### Pressure needed for a chosen volume per atom in TiSi (Pnma)

At which pressure does the volume per atom of TiSi (Pnma) reach 13.93 Å³, within 0.03 Å³? We answer this with LDA calculations in CP2K. The search is limited to 0, 2.5, 5 and 7.5 GPa. Runs at other settings are not possible.

The first run, at 7.5 GPa, gives 13.55 Å³. Because pressure lowers the volume per atom, a result that is too low calls for a move toward 2.5 GPa. That run gives 13.93 Å³. The result meets the tolerance. We stop here.